Our goal is a crystal with a mean nearest-neighbour distance of 2.2696 Å, allowing 0.0400 Å either way. There are 14 crystals of space group Pm to choose from, and each calculation, done with PBE in VASP 6.6.1, covers one of them. To guide the choice, we use the mean atomic mass, which is known for all candidates:

```
candidate    mean atomic mass (u)
Li10PNCl4                    16.0
GeSnTe2                     111.6
TiSiC2                       25.0
SiGe                         50.4
Ge2SnN4                      45.7
Ce2LuYO6                     64.0
MnCoBiSb3                   114.7
Ca4Se3SO12                   31.1
Si5GeSn2                     56.3
AlGaSb2N4                    49.5
Al3GaP2N2                    30.1
Si11C                        26.7
Hf4TeS3O20                   44.9
Sn2BiSb3Te8                 130.9
```

For crystals of space group Pm, earlier results show the mean atomic mass and the mean nearest-neighbour distance mostly rising together, so a higher mean atomic mass suggests a larger mean nearest-neighbour distance. That guides our choice. As a first try we take Si11C. The calculated mean nearest-neighbour distance is 2.2108 Å. This is too low, so a crystal with a higher mean atomic mass is chosen next: Ca4Se3SO12, with a mean atomic mass of 31.1 u. It gives 1.8260 Å. Contrary to what we expected, Ca4Se3SO12 is further from the target. Clearly, more than the mean atomic mass matters. Since the result is too low, Ce2LuYO6 comes next. Its mean atomic mass of 64.0 u is higher. The calculation gives 2.2821 Å. That matches the target of 2.2696 Å, so the search ends with this crystal.